Out of 9 crystals that contain zinc, which has an elastic constant C11 of 99 GPa, within 2 GPa? I computed candidates one after another with Stillinger-Weber in LAMMPS 22 Jul 2025.

Each candidate's mean nearest-neighbour distance, from earlier calculations:

| candidate | mean nearest-neighbour distance (Å) |
|---|---|
| ZnCd2S3 (I-4m2) | 2.4417 |
| Zn7Se3S4 (R3m) | 2.3746 |
| ZnCd5SeS5 (P3m1) | 2.5026 |
| Zn2Cd3Te3S2 (R3m) | 2.5607 |
| Zn2Hg3Te4Se (R3m) | 2.6668 |
| ZnHgTeS (P-4m2) | 2.5152 |
| Zn3Te2Se (I-4m2) | 2.5597 |
| Zn4TeS3 (P3m1) | 2.3829 |
| Zn4TeSe3 (R3m) | 2.4773 |

Earlier results for crystals that contain zinc show that a larger mean nearest-neighbour distance mostly goes with a lower elastic constant C11, which guides the choice here. First up: ZnCd2S3, giving 131 GPa. Too high. A larger mean nearest-neighbour distance should help, so ZnHgTeS (2.5152 Å) comes next and yields 99 GPa. So this one matches 99 GPa, and the search ends here.